Using VASP and LDA, we look for the share of Ni replaced by Fe at which the calculated density of LuNi2B2C (I4/mmm) equals 9.013 g/cm³, allowing a deviation of 0.020 g/cm³. The calculations in this exercise can only be run at the following settings: 0, 25, 50, 75 and 100 %.

At 75 %, where we start, the calculation gives 8.801 g/cm³. The result falls short of the target. To find out which way to move, we need a second run, at 100 %, and this one gives 8.707 g/cm³. A straight line through the last two runs reaches the target at about 19 %. The nearest available setting is 25 %, and it gives 8.971 g/cm³. The last step went in the right direction but not far enough, so we go on to 0 %, which gives 9.012 g/cm³. Since the value now falls within the tolerance, no further runs are needed, and the search finishes after four runs.